Here the task is to find, among 15 films that contain oxygen, a crystal whose ionisation energy is 6.89 eV, with a tolerance of 0.10 eV. Each candidate is calculated separately with PBEsol, running GPAW.

From earlier calculations I already know the mean nearest-neighbour distance of each candidate:

```
candidate       crystal structure    film  mean nearest-neighbour distance (Å)
HfSnO4(010)                P2_1/c   9.6 Å                               2.0134
LuYO3(11-20)             P6_3/mmc   3.6 Å                               2.0939
TiRuO4(110)                I4_1md   4.6 Å                               1.8191
AlNO4(001)                   P2_1   7.9 Å                               1.3923
SiO2(10-10)                P3_121  10.0 Å                               1.6096
CoSbO4(110)                  Imma   8.4 Å                               1.8913
Ba2LaNbO6(010)               C2/m   6.1 Å                               2.1257
Sr2TiO4(001)               I4/mmm  12.5 Å                               2.1218
GeSnO4(010)                P2_1/c   4.9 Å                               1.8565
Mg2CdO3(110)               I4/mmm   8.9 Å                               2.1258
ZrO2(110)                I4_1/amd   5.6 Å                               1.9537
TaAlO4(001)                  P2/c   9.8 Å                               1.8699
GeO2(100)                P4_2/mnm   6.6 Å                               1.8566
Ta2O5(110)                   Cmmm  11.1 Å                               1.9056
Sc2O3(0001)                 P-3m1  11.1 Å                               2.1016
```

Earlier results tell me that, for films that contain oxygen, the ionisation energy mostly goes down when the mean nearest-neighbour distance goes up. This guides which candidate I try next.

My first choice is Ta2O5(110), with a result of 6.56 eV.

That is too low, so I turn to a crystal with a smaller mean nearest-neighbour distance: GeSnO4(010), at 1.8565 Å. It gives 7.57 eV.

A straight line through the last two results puts the target at a mean nearest-neighbour distance of about 1.8896 Å. Of the crystals left, CoSbO4(110) comes nearest, at 1.8913 Å, and it gives 5.73 eV.

Too low, then. I move to GeO2(100), whose mean nearest-neighbour distance is smaller at 1.8566 Å, and get 8.48 eV.

The result is too high. The next candidate should have a larger mean nearest-neighbour distance, so I take TaAlO4(001), with 1.8699 Å, and obtain 6.83 eV.

This is near enough to 6.89 eV, and I take this crystal as the one sought.